**Search over strain along [111] under uniaxial stress for a chosen electronic permittivity of TaCu3Se4 (P-43m)**

PBEsol calculations in the unnamed plane-wave code are used to find the strain along [111] under uniaxial stress at which TaCu3Se4 (P-43m) has an electronic permittivity of 7.48, to within 0.01. Runs are limited to 0, +0.8, +1.6 and +2.4 %.

The first run, at 0 %, gives 7.52. With the first run at one end of the range and its value too high, there is only one direction left to search. +1.6 % comes next and yields 7.45.

The last two points put the target near +0.91 % on a straight line. Run at +0.8 %, the nearest available, gives 7.48. That is near enough to 7.48, so the search ends after three runs.